# Finding the biaxial strain in the (001) plane that gives AuI (P4_2/ncm) a target band gap

For AuI (P4_2/ncm), I searched for the biaxial strain in the (001) plane that brings the band gap to 1.480 eV ± 0.020 eV. All runs used PBEsol+D3(BJ) in GPAW 26.7.0. All structures used here had first been relaxed with PBE+D3(BJ). My runs are restricted to a fixed set of settings, namely 0, +1.5, +3 and +4.5 %.

I began with a run at 0 %, which gave 1.356 eV. Because the first result was too low at the extreme setting, only one side of the range is left to search. I took +1.5 % next and obtained 1.493 eV. The result lies within the tolerance of the target, so no further runs are needed.